At which biaxial strain in the (0001) plane does the mean nearest-neighbour distance of GaS (P6_3/mmc) reach 2.299 Å, within 0.001 Å? I answer this with LDA calculations in CP2K. For this exercise, runs are possible at -2.25, -1.5, -0.75 and 0 % only.

Starting at -0.75 %, I obtain 2.306 Å. With the value too high, I look at what we know: stretching a crystal usually moves its atoms apart. This points me to -2.25 %, and that run gives 2.292 Å. A straight line through the last two runs reaches the target at about -1.50 %. The nearest setting available is -1.5 %, and it gives 2.299 Å. Close enough: the search finishes here, after three runs in total.